Screening crystals that contain tungsten by density

We now seek, among 10 crystals that contain tungsten, a crystal with a density of 9.316 g/cm³, allowing 0.300 g/cm³. The density is obtained with PBEsol in VASP for one candidate after another.

The mean atomic mass is already known for all candidates. It is listed in the following table.

```
candidate                 mean atomic mass (u)
PdWGe (P-62m)                              121
Ni8WMo (P4/m)                               75
WSiC2 (P3m1)                                59
WMo3 (Fm-3m)                               118
TiW4 (C2/m)                                157
BaWO3 (cubic perovskite)                    74
TiTa2Al8W (Imm2)                            67
Nb2V2WC5 (R-3m)                             53
VW (CsCl type)                             117
Na2W3O9 (P-3m1)                             53
```

Within crystals that contain tungsten, earlier results show a higher mean atomic mass mostly paired with a higher density, and this is what guides the choice here.

1. First we calculate Ni8WMo, which gives 11.064 g/cm³.
2. This is too high, so the next candidate should have a lower mean atomic mass: Nb2V2WC5, with a mean atomic mass of 53 u. It gives 8.850 g/cm³.
3. A straight line through the last two points meets the target at a mean atomic mass of about 58 u. The nearest candidate left, WSiC2 with 59 u, gives 8.481 g/cm³.
4. With WSiC2 the value moved the wrong way. The mean atomic mass guides the search, but it does not decide everything, and we carry on. To bring the value up, we move to a higher mean atomic mass and take TiTa2Al8W, at 67 u. The calculation gives 7.220 g/cm³.
5. Against expectation, TiTa2Al8W ends up further from the target. The mean atomic mass is a guide, not a law, and the search continues. To bring the value up, we move to a higher mean atomic mass and take BaWO3, at 74 u. The calculation gives 9.407 g/cm³.

This crystal is therefore the one we were looking for.